# Selecting one of the crystals of two elements by its maximum zone-centre phonon frequency without LO shift

Which of 14 crystals of two elements has a maximum zone-centre phonon frequency without LO shift of 98 cm⁻¹, within 20 cm⁻¹? To answer this, I calculated the maximum zone-centre phonon frequency without LO shift of one candidate after another with rev-vdW-DF2 in VASP 6.6.1. The mean nearest-neighbour distance of each candidate is known from earlier calculations and is listed below.

```
candidate          mean nearest-neighbour distance (Å)
B2Te3 (R-3c)                                      2.18
NiBr2 (R-3m)                                      2.53
WC (rock salt)                                    2.19
HgCl (I4/mmm)                                     2.48
GeO (P4/nmm)                                      2.08
GaP (Fmm2)                                        2.26
Ta2C (CdI2 type)                                  2.19
MgSc (CsCl type)                                  3.09
SrGa2 (P6/mmm)                                    2.81
SnI4 (P-43m)                                      2.71
TaSe2 (CdI2 type)                                 2.61
TlCl (Cmcm)                                       3.00
BeS (P-3m1)                                       2.09
BS (P-3m1)                                        1.83
```

Among crystals of two elements, a larger mean nearest-neighbour distance has mostly gone with a lower maximum zone-centre phonon frequency without LO shift in earlier results, and I chose candidates accordingly.

Starting with TaSe2, I obtain 262 cm⁻¹. Since the result exceeds the target, the next candidate has a larger mean nearest-neighbour distance. I took SrGa2 (2.81 Å) and obtained 221 cm⁻¹. To bring the result down, I turned to TlCl, which has a larger mean nearest-neighbour distance of 3.00 Å. Its result is 108 cm⁻¹. With this result, the crystal meets the target value 98 cm⁻¹, and no further candidates were needed.